The task: find the biaxial strain in the (100) plane at which the minimum direct gap of AlGaO3 (Cm) comes to 3.300 eV, within 0.006 eV. The runs use PBEsol in VASP. Only a limited set of settings is available. It consists of -2.4, -1.6, -0.8 and 0 %.

At -1.6 %, the first run gives 3.382 eV. Above target. To learn which way to move, a second run is made at 0 %. It gives 3.299 eV. The result matches 3.300 eV within the tolerance. We stop here.